## Matching a desired longitudinal speed of sound within a set of crystals of space group P3m1

The question here is which of 12 crystals of space group P3m1 has a longitudinal speed of sound of 6.5 km/s, within 0.1 km/s. The longitudinal speed of sound is calculated one candidate at a time with MACE-MPA-0 in MACE.

The table below gives the mean nearest-neighbour distance of the candidates, as obtained in earlier calculations.

```
candidate	mean nearest-neighbour distance (Å)
LaCeO3	2.41
CoNi2Pd	2.50
MgHg3S3O	2.38
InCoCu	2.57
HfTi3Al2C2	2.32
MgSiN2	1.79
Mn2BeSeS2	2.27
TiNbW3N5	2.15
WSiC2	1.93
NdMn6Si3Ge3	2.52
ZrNbWC3	2.23
CoCuPd	2.56
```

Since earlier results for crystals of space group P3m1 show that a larger mean nearest-neighbour distance mostly goes with a lower longitudinal speed of sound, the mean nearest-neighbour distance serves as a guide in this search.

1. A first calculation, for CoCuPd, yields 5.1 km/s.
2. That is below the target, so we choose HfTi3Al2C2, whose mean nearest-neighbour distance of 2.32 Å is smaller. It gives 6.6 km/s.

This crystal is the one sought, and the search ends with two runs in total.